Out of 10 crystals that contain aluminium, which one comes to a minimum direct gap of 6.898 eV, within 0.200 eV? We check the candidates one after another with HSE06@PBE in GPAW 26.7.0. For the geometry, an earlier relaxation with r2SCAN was used.

The mean atomic mass of every candidate is already known:

\begin{tabular}{lr}
\hline
candidate & mean atomic mass (u) \\
\hline
Al3In5N8 (P1) & 48 \\
AlGa2In2As5 (Cm) & 77 \\
Al4SbAs3 (Cm) & 57 \\
LaLuAl2O6 (I-42m) & 46 \\
Al5As4P (Cm) & 47 \\
Al3In2BN6 (Cm) & 34 \\
YAlO3 (R-3c) & 33 \\
SrLaAlO4 (I4mm) & 45 \\
LuYAl2O6 (I-42m) & 41 \\
Al2GaInO6 (R3) & 33 \\
\hline
\end{tabular}

The choice is guided by a pattern seen earlier in crystals that contain aluminium. Those whose mean atomic mass is higher mostly have a smaller minimum direct gap. The search begins with LaLuAl2O6, giving 5.584 eV. The result is below the target, so we turn to a crystal with a lower mean atomic mass, namely LuYAl2O6 (41 u), which gives 5.654 eV. Since the value falls short, we look for a lower mean atomic mass and choose YAlO3, with 33 u. Its result is 7.026 eV. With this result, the search is over: this is the crystal we wanted, found after three runs.